Calculations with PET-MAD-S 1.6 in UPET determine at which biaxial strain in the (001) plane the density of Hf2Ti3NbN6 (C2/m) comes to 9.135 g/cm³ within 0.030 g/cm³. The available settings are limited to -2, -1, 0, +1 and +2 %.

We start at 0 % and obtain 8.931 g/cm³. So far the result is too low. From physics, stretching a crystal usually lowers its density. This points to -1 %, and the run gives 9.062 g/cm³. A linear estimate from the last two runs places the target near -1.6 %. We run the closest available setting, -2 %, and obtain 9.195 g/cm³. The search ends without a match. The neighbouring settings -2 % and -1 % bracket the target of 9.135 g/cm³, yet both results lie outside the tolerance. -2 % comes closest, at 9.195 g/cm³, and a straight line between the two results crosses the target near -1.5 %.